Calculations with HSE06 in the unnamed code are used to identify which of 9 crystals of the NiAs type has a shear modulus of 51 GPa, within 5 GPa. The candidates are treated one at a time.

For each candidate, the mean nearest-neighbour distance has been obtained in earlier calculations. These values are as follows.

```
candidate  mean nearest-neighbour distance (Å)
RhPb                                      2.74
MoAs                                      2.54
PtPb                                      2.80
SrO                                       2.57
AuSn                                      2.84
MoP                                       2.44
PdPb                                      2.80
BaO                                       2.74
PdGe                                      2.56
```

The choice is guided by earlier results for crystals of the NiAs type, in which those with a larger mean nearest-neighbour distance mostly have a lower shear modulus.

The search begins with RhPb, which gives 41 GPa. Since the value is too low, a candidate with a smaller mean nearest-neighbour distance follows, namely SrO with 2.57 Å. The calculation gives 48 GPa. This crystal is therefore the one sought, and the search ends.